Among 11 crystals that contain aluminium, the workflow seeks one with a band gap within 0.20 eV of 3.54 eV, calculating the band gap with r2SCAN in Quantum ESPRESSO for one candidate at a time. Geometries were relaxed with PBEsol in a preceding step. The following table gives the mean atomic mass of every candidate, known in advance.

| candidate | structure | mean atomic mass (u) |
|---|---|---|
| YAl2N3 | Cmc2_1 | 30.8 |
| AlCo3C | Pm-3m | 43.2 |
| MnAlFe2 | Heusler | 48.4 |
| Ti2AlFeO6 | R-3 | 27.5 |
| AlN | NiAs type | 20.5 |
| Al2BP3 | P3m1 | 26.3 |
| YAlO3 | Pnma | 32.8 |
| Al2BN3 | P3m1 | 17.8 |
| Al3Rh | Cu3Au type | 46.0 |
| AlNi6Cu | P4/mmm | 55.3 |
| AlN | rock salt | 20.5 |

In earlier results on crystals that contain aluminium, mean atomic masses and band gaps mostly move in opposite directions, a higher mean atomic mass going with a smaller band gap. The search relies on this.

The first candidate is Al3Rh, with a band gap of 0.00 eV.

To raise the result, Ti2AlFeO6 is tried, with a lower mean atomic mass of 27.5 u. It gives 0.35 eV.

The result lies below the target, so the search moves to a lower mean atomic mass. Al2BN3, at 17.8 u, gives 3.60 eV.

The target is met by Al2BN3 with 3.60 eV, after three runs.